The density of states near the Fermi level of TiW (Cmmm) as a function of biaxial strain in the (010) plane: work so far

For TiW (Cmmm), the task is to tune the biaxial strain in the (010) plane until the density of states near the Fermi level is 1.533 states/eV per atom, within 0.006 states/eV per atom. Each setting is calculated with PBE in the unnamed code. The setup allows runs at 0, +1, +2 and +3 % only, and nothing in between.

A first run at 0 % yields 1.409 states/eV per atom. The first run already used the setting at the end of the range, and its value came out too low. Only settings on one side remain, so the next run used +2 %, which gave 1.488 states/eV per atom.

Drawing a straight line through the last two results puts the target at roughly +3.1 %. The next run was therefore at +3 %, the nearest available setting, and gives 1.534 states/eV per atom. The value is within the tolerance, and we stopped the search at this point, after three runs in total.

For reference, all of these runs are collected in the following table in the order they were carried out.

| strain (%) | DOS within 0.2 eV of the Fermi level (states/eV per atom) |
|---|---|
| 0 | 1.409 |
| 2 | 1.488 |
| 3 | 1.534 |